The strain along [001] under uniaxial stress at which NaMgAs (P4/nmm) attains a given minimum direct gap

The task is to find the strain along [001] under uniaxial stress that brings the minimum direct gap of NaMgAs (P4/nmm) to 0.737 eV, within 0.006 eV, with LDA+SOC calculations in GPAW 26.7.0. Structural relaxation had been carried out separately, with PBE. Runs could be performed at -1.5, -0.75, 0, +0.75 and +1.5 % and at no other settings.

A first calculation at +1.5 % gives 0.647 eV. The value from the first run, made at an extreme setting, lies below the target. With the search thus confined to one side, 0 % follows and gives 0.705 eV. A straight line through the last two runs reaches the target at about -0.83 %. The nearest available setting, -0.75 %, gives 0.733 eV. The search thus ends after three runs, the target of 0.737 eV being met within the tolerance.